Using PBEsol in Quantum ESPRESSO, we searched for the shear strain between [1-100] and [0001] giving a mean nearest-neighbour distance of 2.602 Å for Ru (hcp), to within 0.002 Å. The available runs covered 0, +1.12, +2.25 and +3.38 % and no other settings.

We started at 0 %, which gave 2.629 Å. Because the first run, at an extreme setting, already gave a value that was too high, the search could only move in one direction. +1.12 % came next and gave 2.615 Å. A straight line through the last two runs reached the target at about +2.2 %. The nearest available setting was +2.25 %, which gave 2.601 Å. The value was within the tolerance, which ended the search.